Among 13 crystals of space group I4_1/amd, I searched for the one whose minimum direct gap is 2.162 eV, with a tolerance of 0.200 eV. I calculated the minimum direct gap for each candidate in turn using LDA in GPAW 26.7.0.

The table below lists the mean nearest-neighbour distance of each candidate, taken from earlier calculations.

| candidate | mean nearest-neighbour distance (Å) |
|---|---|
| SiO2 | 1.76 |
| NaBiS2 | 2.78 |
| TiO2 | 1.91 |
| NaAlS2 | 2.35 |
| LiScO2 | 2.07 |
| LiGaO2 | 1.98 |
| YPO4 | 1.67 |
| ZrSiO4 | 1.71 |
| LiInO2 | 2.15 |
| LuAsO4 | 1.78 |
| SnO2 | 2.04 |
| GeO2 | 1.87 |
| SiGe2 | 2.39 |

Among crystals of space group I4_1/amd, a larger mean nearest-neighbour distance mostly goes with a smaller minimum direct gap, according to earlier results. This helped me decide which candidate to try.

The search started with TiO2, whose minimum direct gap turned out to be 2.435 eV. This was too high, so I chose a crystal with a larger mean nearest-neighbour distance next: SnO2, whose mean nearest-neighbour distance is 2.04 Å. It gave 2.268 eV. This crystal is the one I was looking for, so the search ended there.